We want the biaxial strain in the (11-20) plane that brings the density of NaS (P6_3/mmc) to 2.082 g/cm³. A deviation of up to 0.009 g/cm³ is accepted. The runs use PBEsol, in VASP 6.6.1. Only a fixed set of settings is allowed: -3, -1.5, 0, +1.5 and +3 %.

A first calculation at 0 % gives 2.118 g/cm³. The result so far is too high. Physics gives a guide here: stretching a crystal usually lowers its density. Following it, we choose +1.5 % and obtain 2.076 g/cm³. The result falls within the tolerance. No further runs are needed.